Search over share of Ge replaced by C for Si4Ge5Sn (Imm2). Goal: lattice parameter a 3.52 Å ± 0.03 Å. Each run uses PET-OMAD-S in UPET 0.3.1. Runs are available only at 0, 40, 60, 80 and 100 %.

Starting at 100 %, the calculation gives 3.17 Å.

The first run used the setting at one end of the range, and its value came out too low. That leaves only the settings on one side, so 80 % is tried next. It gives 3.24 Å.

A straight line through the last two runs reaches the target at about 0 %. The nearest available setting, 0 %, gives 3.98 Å.

Target between 0 % and 80 %. Intermediate run at 60 %: 3.44 Å.

Bracketed by 0 % and 60 %. The run at 40 % gives 3.51 Å.

The result lies within tolerance. Total: five runs.